The aim was to find the biaxial strain in the (0001) plane at which the in-plane stress of ZrNb4C2N3 (R3m) came to −4.9 GPa, within 0.6 GPa. The runs used PET-MAD-S 1.6 in UPET 0.3.1. Only a fixed set of settings was available for the simulations: -1.6, -0.8, +0.8 and +1.6 %.

Starting at +1.6 %, the calculation returned 6.4 GPa. With the current value too high, the search drew on a basic fact: more stretching needs more tensile stress. Following it, the next run was made at +0.8 % and gave 3.0 GPa. Drawing a straight line through the two latest results suggested about −1.06 %. The nearest setting, −0.8 %, gave −2.8 GPa. A linear estimate from the last two runs put the target near −1.38 %, so the run was made at −1.6 %, the closest setting available. It gave −5.0 GPa. The value was within the tolerance of the target, which ended the search after four runs.